We have 9 films that contain gallium. We want one with an ionisation energy of 5.685 eV, give or take 0.050 eV. Each candidate is calculated in turn with HSE06@PBE in GPAW 26.7.0. These calculations use structures that were relaxed with PBE. Previous calculations already give one property for each candidate. That property is the band gap. The table shows it.

```
candidate          crystal structure                    film  band gap (eV)
Ga2AsP(11-20)                   P3m1                   4.0 Å          2.592
Ga2O3(0001)                        –  9 Å, Ga at the surface          4.309
Al4Ga2As3P3(100)                   –   8 Å, P at the surface          1.931
GaIn2AsP2(100)                  Imm2                   6.2 Å          1.247
AlGa2As2P(100)                  Imm2                   6.0 Å          1.038
AgGaS2(110)                    I-42d                   8.2 Å          2.664
Ga3AsP2(010)                    Imm2                  11.8 Å          1.655
Al10Ga5As9P6(100)                  –  10 Å, P at the surface          1.560
Ga2SeS2(100)                    Imm2                   5.6 Å          2.690
```

Earlier results for films that contain gallium show a trend. Those with a larger band gap mostly have a higher ionisation energy. We use this to guide the choice.

The search begins with Ga2AsP(11-20), which gives 6.077 eV.

Above the target, so we move to a smaller band gap. Al4Ga2As3P3(100) (1.931 eV) yields 5.835 eV.

Linear estimate from the last two results: band gap about 1.521 eV. Closest remaining candidate Al10Ga5As9P6(100) (1.560 eV) gives 5.735 eV.

That crystal meets the target of 5.685 eV. The search ends after three runs.